With PBEsol in VASP, the mean nearest-neighbour distance of 12 crystals of space group I4mm is calculated in turn to find one within 0.030 Å of 2.458 Å. Known values of mean atomic mass for the candidates:

| candidate | mean atomic mass (u) |
|---|---|
| Ba3NbRhO7 | 60.0 |
| AlGaInSb3 | 96.1 |
| ErMn2AlAs | 75.8 |
| Hf2Ti2VN5 | 57.4 |
| Rb2InAgBrCl5 | 65.1 |
| Ta2VSiC2 | 77.5 |
| Fe4Ni3 | 57.1 |
| SrCrInO4 | 45.5 |
| SrMg2InGe | 64.7 |
| NiCu3Ru | 70.1 |
| HfCdCu2O4 | 60.2 |
| Cd3TeSeS | 96.0 |

For crystals of space group I4mm, earlier results link a higher mean atomic mass to a larger mean nearest-neighbour distance in most cases, which guides the choice of candidate.

The first candidate is SrMg2InGe, with a mean nearest-neighbour distance of 2.869 Å. This is more than the target, which points toward a lower mean atomic mass. SrCrInO4, with 45.5 u, gives 2.021 Å. Through the last two results, a straight line meets the target near a mean atomic mass of 55.4 u. Fe4Ni3, with 57.1 u, is closest of those left and gives 2.439 Å. That meets the target of 2.458 Å, and the search stops after three runs.